The maximum zone-centre phonon frequency without LO shift of crystals that contain silicon and the search for a target value

The question was which of 8 crystals that contain silicon would reach a maximum zone-centre phonon frequency without LO shift of 935.23 cm⁻¹, to within 9.00 cm⁻¹. To answer it, the maximum zone-centre phonon frequency without LO shift was calculated for one candidate after another with MACE-MPA-0+D3(BJ), using MACE.

For all candidates, the mean atomic mass was already available, as shown in the table.

```
candidate         mean atomic mass (u)
Si3N4 (P6_3/m)                   20.04
Si3Pb3N8 (P-6)                   58.42
Sr2SiGeN4 (I-4)                  41.50
SiC5N8 (R-3m)                    14.30
SnSiO4 (P2)                      35.13
SiTeO4 (Cmmm)                    36.61
Si2GeSnO8 (Cmm2)                 31.29
Zr2HfSiO8 (I-4)                  43.08
```

Since earlier results for crystals that contain silicon mostly paired a higher mean atomic mass with a lower maximum zone-centre phonon frequency without LO shift, this was used to decide which candidate to try.

For the first candidate, SiTeO4, the maximum zone-centre phonon frequency without LO shift was 767.02 cm⁻¹. Since the result was below the target, I moved to a lower mean atomic mass and took Si3N4 (20.04 u). This gave 1005.07 cm⁻¹. Since the result was above the target, I moved to a higher mean atomic mass and took Si2GeSnO8 (31.29 u). This gave 891.11 cm⁻¹. In total, three runs were made. Judging from the results and the rule used for the search, the mean atomic mass of the wanted crystal was expected to lie between 20.04 u and 31.29 u. None of the remaining candidates had a mean atomic mass in this range, so the search ended there. The closest value had been 891.11 cm⁻¹, obtained for Si2GeSnO8.